Finding the biaxial strain in the (11-20) plane that gives BN (wurtzite) a target phonon-limited hole mobility at 300 K in the strained plane

Using PBEsol in Quantum ESPRESSO, we looked for the biaxial strain in the (11-20) plane at which the phonon-limited hole mobility at 300 K in the strained plane of BN (wurtzite) equals 1192.6 cm²/(V s) to within 40.0 cm²/(V s). Mobilities combine HSE06 bands (VASP) with GGA electron–phonon couplings (Quantum ESPRESSO). The calculations can only be carried out at -1.6, -0.8, 0, +0.8 and +1.6 %, so the answer has to come from among these settings.

The first run, at -0.8 %, gives 858.0 cm²/(V s). That is below the target. To see which way the value moves, we also ran at 0 % and obtained 457.0 cm²/(V s). From a straight line through the previous two points, the target should lie at roughly -1.47 %. Running at the nearest setting, -1.6 %, gives 1204.9 cm²/(V s). That is close enough to the target of 1192.6 cm²/(V s), and no further runs are needed.